Ac (fcc): density as a function of share of Ac replaced by La

Calculations with r2SCAN, performed in the unnamed code, were used to establish at which share of Ac replaced by La the density of Ac (fcc) came to 6.85 g/cm³ within a tolerance of 0.10 g/cm³. Only the settings 0, 25, 50, 75 and 100 % were accessible to the calculations.

Starting at 25 %, the calculation gave a value of 7.76 g/cm³. Being too high, the result called for a second run, since one run alone did not indicate the direction. At 0 %, the value was 8.13 g/cm³. The last two results, joined by a straight line, pointed to roughly 86 %. Since 75 % was the nearest available setting, the run was made there, giving 6.83 g/cm³. The value was within the tolerance, so the search concluded after three runs.